## Selecting by formation energy from a set of crystals that contain selenium

We look for a crystal with a formation energy of -0.57 eV/atom, give or take 0.02 eV/atom, among 9 crystals that contain selenium. The calculations use PBE+D4 in CP2K 2026.2 and are done for one candidate at a time. We already know the mean atomic mass of all candidates:

| candidate | mean atomic mass (u) |
|---|---|
| ZnIn2Se4 (I-42m) | 87 |
| Ga3Tl3TeSe5 (Cm) | 112 |
| CdSe (wurtzite) | 96 |
| MgZn2Se2S (I-4m2) | 58 |
| AuSe3 (P4/mmm) | 108 |
| Zn2Cd4Te4SeS (C2) | 100 |
| MgZn2Se3 (I-4m2) | 65 |
| BiSb3Te2Se2S2 (Cm) | 105 |
| Zn2CdSe2S (I-4m2) | 72 |

Earlier calculations on crystals that contain selenium show that the formation energy mostly increases with the mean atomic mass. This rule, which we apply only to crystals that contain selenium, guides the choice.

1. Starting with Zn2Cd4Te4SeS, we find a formation energy of -0.54 eV/atom.
2. The result is above the target. The next candidate should have a lower mean atomic mass, so we take CdSe (96 u) and obtain -0.55 eV/atom.

We have found the crystal we were looking for, which ends the search.